## Which of the crystals that contain sulfur has the effective hole mass we need

The question for this entry: which of 12 crystals that contain sulfur has an effective hole mass of 0.76 mₑ, within 0.04 mₑ? We calculate the effective hole mass with LDA in CP2K, one candidate at a time. Keep in mind that the geometries were taken from an r2SCAN+D3(BJ) relaxation done beforehand.

The following table collects the minimum direct gap of the candidates from earlier calculations.

| candidate | structure | minimum direct gap (eV) |
|---|---|---|
| Ga4Se3S | Cm | 0.86 |
| AsS | P2_1/c | 1.68 |
| ZrSnSe2S2 | P3m1 | 1.19 |
| Al4Se3S | P3m1 | 1.92 |
| Ga4Se3S | P3m1 | 0.82 |
| Mo4TeSe4S3 | Cm | 1.08 |
| Mo4SeS7 | Cm | 1.43 |
| MoSeS | P-3m1 | 0.72 |
| MoTeS | R3m | 1.45 |
| SeC2S2N2 | Pnma | 2.14 |
| Mo2TeS3 | Cm | 1.30 |
| Ga5In3Se6S2 | P3m1 | 0.54 |

Among crystals that contain sulfur, a larger minimum direct gap mostly goes with a larger effective hole mass, according to earlier results. This tells us where to look first. Our first calculation is for Ga4Se3S (P3m1): 0.25 mₑ. The result is below the target. We move to a larger minimum direct gap and pick ZrSnSe2S2 (1.19 eV), which gives 0.30 mₑ. That is too low, so next we take a crystal with a larger minimum direct gap: AsS, whose minimum direct gap is 1.68 eV. It gives 1.16 mₑ. Drawing a straight line through the last two points, we expect the target near a minimum direct gap of 1.45 eV. So we take MoTeS (1.45 eV) and get 0.85 mₑ. A linear estimate from the last two results points to a minimum direct gap of about 1.38 eV. The closest remaining candidate is Mo4SeS7, at 1.43 eV. It gives 0.76 mₑ. The result lies within the tolerance, so this crystal is the one we wanted.